We want the pressure at which AlNi2Cu4Pt (R-3m) has a volume per atom of 11.993 Å³, give or take 0.050 Å³. The runs below use EAM in LAMMPS. You can't pick an arbitrary value here. Runs are possible only at 0, 3, 6 and 12 GPa.

The run at 0 GPa is the starting point, and it yields 12.293 Å³. At this point the result is too high. The physics helps here: pressure lowers the volume per atom. So 6 GPa is the sensible next step, and it returns 11.751 Å³. From the last two results, a straight line hits the target at roughly 3.3 GPa. The nearest setting, 3 GPa, gives 11.995 Å³. That meets the target within the tolerance, and the search ends here.